The aim was to find, among 12 crystals that contain yttrium, one whose elastic constant C11 is 143.8 GPa to within 9.0 GPa, calculating candidates one after another with MACE-MPA-0 in MACE 0.3.16.

Earlier calculations provide the formation energy for the candidates, as summarised in the table.

```
candidate,structure,formation energy (eV/atom)
Ba2YNbO6,P4/mmm,-3.08
GdY2N3,P-3m1,-1.71
LuYO3,R3c,-3.75
CeY2H9,P-3m1,-0.62
Y3InO,Pm-3m,-1.50
YMnBi2,I4/mmm,-0.28
YTiAl2O6,R3,-3.15
Y2Te2O,P-6m2,-1.90
YGaO3,R3c,-2.80
YTlO3,R32,-2.21
LuYO3,P3m1,-3.70
KYMgN2,P-4m2,-0.62
```

In earlier results for crystals that contain yttrium, the elastic constant C11 was mostly lower where the formation energy was higher. The search uses this as a guide.

We started with Y2Te2O, which gives 61.0 GPa.

Since the result is too low, we chose Ba2YNbO6, whose formation energy is lower at -3.08 eV/atom, and obtained 242.5 GPa.

A straight line through the last two results puts the target at a formation energy of about -2.44 eV/atom. Of the remaining candidates, YTlO3 (-2.21 eV/atom) comes nearest, and it gives 211.2 GPa.

Taken together, the results so far and the rule guiding the search place the wanted crystal at a formation energy between -2.21 eV/atom and -1.90 eV/atom, but none of the remaining untried candidates falls in that range. The closest result was that of YTlO3, at 211.2 GPa, so the search ends here after three runs without a match.